### Maximum atomic spin moment of LaFePtGe2 (I-4m2) as a function of biaxial strain in the (001) plane

This search looks for the biaxial strain in the (001) plane that gives LaFePtGe2 (I-4m2) a maximum atomic spin moment of 2.33 μB, with a tolerance of 0.01 μB. All runs use PBE in VASP 6.6.1. Runs are available only at -3, -1.5, 0, +1.5 and +3 %.

A first calculation at 0 % yields 2.25 μB.

The value is below the target. To find the direction, a second run is made at +1.5 %, giving 2.28 μB.

A straight line through the last two runs reaches the target at about +4.0 %. The nearest available setting, +3 %, gives 2.33 μB.

This is within the tolerance. The search ends after three runs.